Calculations with r2SCAN in VASP are used to identify the biaxial strain in the (001) plane that brings the density of Zr5Hf5Pt6 (Amm2) to 13.35 g/cm³, within 0.01 g/cm³. Results can be obtained at 0, +0.5, +1 and +1.5 %, and at no other settings.

A first calculation is carried out at 0 % and returns 13.43 g/cm³.

It is known that stretching a crystal usually lowers its density. As the value at this stage is too high, the search proceeds to +0.5 %, which gives 13.35 g/cm³. With this result the target of 13.35 g/cm³ is met within the tolerance, and the search is complete.